Which of 16 crystals of two elements has a minimum direct gap of 4.400 eV, within 0.200 eV? Candidates are calculated one at a time with revPBE in SIESTA. The geometries used here come from an earlier relaxation with PBEsol. The candidates and their known mean atomic masses are listed below.

```
candidate          mean atomic mass (u)
MgTe3 (P-42_1m)                   101.8
Rh3O4 (Fd-3m)                      53.2
AlAs (wurtzite)                    51.0
HfO2 (P4_2/nmc)                    70.2
GaP (zinc blende)                  50.3
Ga2O3 (C2/m)                       37.5
GeTe (R3m)                        100.1
SiO2 (P6_222)                      20.0
SiC (R3m)                          20.0
ZrO2 (P2_1/c)                      41.1
SiO2 (P3_221)                      20.0
SiO2 (P4_12_12)                    20.0
Sc2O3 (R-3c)                       27.6
Ge3N4 (P6_3/m)                     39.1
SiO2 (Ima2)                        20.0
WO3 (P6/mmm)                       58.0
```

Earlier results are available for crystals of two elements. They show that the minimum direct gap mostly falls as the mean atomic mass rises, so a higher mean atomic mass points to a smaller minimum direct gap. This guides the selection.

1. The first candidate is SiO2 (P3_221), with a minimum direct gap of 6.451 eV.
2. Too high a result calls for a higher mean atomic mass. The candidate ZrO2, at 41.1 u, gives 3.643 eV.
3. The last two results, joined by a straight line, point to a mean atomic mass of about 35.4 u. Ga2O3 is nearest among those left (37.5 u) and gives 2.361 eV.
4. Against expectation, the result for Ga2O3 is further from the target. The mean atomic mass gives only a rough guide. Since the value is too low, Sc2O3 is taken next for its lower mean atomic mass of 27.6 u. The result is 4.338 eV.

This crystal is the one that was sought. Its value matches the target of 4.400 eV within the tolerance.